For Li2S (antifluorite), the share of Li replaced by K was sought at which the mean nearest-neighbour distance equalled 2.792 Å to within 0.040 Å. The mean nearest-neighbour distance was calculated with PET-OMAD-S using UPET. Runs were possible only at the following settings: 0, 37.5, 50, 87.5 and 100 %.

At 87.5 %, the initial calculation yielded 3.061 Å.

This was higher than the target. A single result did not show in which direction to move, so the calculation was repeated at 100 %, which gave 3.176 Å.

A straight line through the last two results reached the target at about 58 %. The nearest available setting was 50 %, which gave 2.913 Å.

The last two results, joined by a straight line, pointed to roughly 27 %. Since 37.5 % was the nearest available setting, the run was made there, giving 2.721 Å.

Although the settings 37.5 % and 50 % were neighbours whose results enclosed the target of 2.792 Å, neither result fell within the tolerance. The nearest value, 2.721 Å, came from 37.5 %. A linear estimate between the two put the target at about 42 %.